I looked for a crystal among 13 point defects in crystals that contain oxygen whose change in volume per atom is 17.22 %, allowing 0.70 % either way, using LDA in VASP on one candidate at a time.

Below is the distance to the site's neighbours of each candidate, taken from earlier calculations.

| candidate | crystal structure | defect | mean distance to neighbours (Å) |
|---|---|---|---|
| WMoO6 | P4mm | Ta-doped, cell of 32 atoms | 1.9649 |
| ThHf2O6 | P-31m | 16.7% N | 2.2190 |
| LuAlO3 | R32 | 16.7% P | 2.7246 |
| CuBiSeO | P4/nmm | H-doped, cell of 32 atoms | 2.3648 |
| SiGeO4 | Cmmm | B-doped, cell of 24 atoms | 1.9282 |
| ZrTi3O8 | Pm | 12.5% F | 1.9221 |
| KNbO3 | P4mm | 25% W, +2.25% biaxial strain in the (001) plane | 1.9528 |
| Fe2SiO4 | spinel | B-doped, cell of 28 atoms | 1.4909 |
| TiO2 | I4/mmm | 12.5% Cl | 2.3351 |
| Al2GaInO6 | P-3m1 | 16.7% Cl | 2.6364 |
| TiVO4 | Pmn2_1 | 6.25% Cl | 2.3299 |
| TiSnO4 | I-4m2 | Ga-doped, cell of 30 atoms | 2.0416 |
| MgZnSi2O6 | R3 | Sb-doped, cell of 40 atoms | 2.0827 |

The choice is guided by earlier results for point defects in crystals that contain oxygen, where a larger distance to the site's neighbours has mostly come with a larger change in volume per atom. I start with Ta-doped WMoO6, which gives 0.93 %. The value falls short, so the next candidate is LuAlO3 with 16.7% P, with the larger distance to the site's neighbours of 2.7246 Å. I get 19.28 %. The last two results define a straight line that reaches the target at a distance to the site's neighbours of about 2.6393 Å. Of the candidates not yet calculated, Al2GaInO6 with 16.7% Cl (2.6364 Å) is closest, and its result is 17.05 %. I stopped here, since this crystal fits the target of 17.22 %.